**Crystals of space group Cm: selection by band gap**

Among 15 crystals of space group Cm, one is sought whose band gap equals 0.502 eV within 0.100 eV. Each candidate is calculated in turn with rSCAN in VASP 6.6.1. All structures had first been relaxed using PBE, and these calculations start from the relaxed geometries. The mean atomic mass of each candidate is already known and is listed in the table below.

```
candidate      mean atomic mass (u)
CoNi4Cu                          60
AlGa2InSe6                       76
CoNi6PdSi4Ge4                    58
AlGa2InO6                        38
MgZn5Te6                         93
AlGa4As4P                        64
Si3Ge5SnPb                       77
Al3GaB2N6                        21
AlInO3                           38
Co5Cu                            60
PbBi3                           209
Hf2Pt2SeS7                       88
MgZn5O6                          37
MgZn5Se6                         69
MgZn5S6                          45
```

For crystals of space group Cm, earlier results show a general trend: where the mean atomic mass is higher, the band gap is mostly smaller. This trend guides the choice.

The search begins with Al3GaB2N6, and the calculation gives 3.576 eV. Because the last result is too high, the search moves to a crystal with a higher mean atomic mass, namely MgZn5Te6 (93 u). The result is 1.657 eV. This is too high, so the next candidate should have a higher mean atomic mass: PbBi3, with 209 u. It gives 0.000 eV. The interval from 93 u to 209 u is where, according to the results and the guiding rule, the mean atomic mass of the wanted crystal should lie. None of the candidates not yet computed falls inside it, and the search therefore ended without a result. Its closest approach was PbBi3, at 0.000 eV.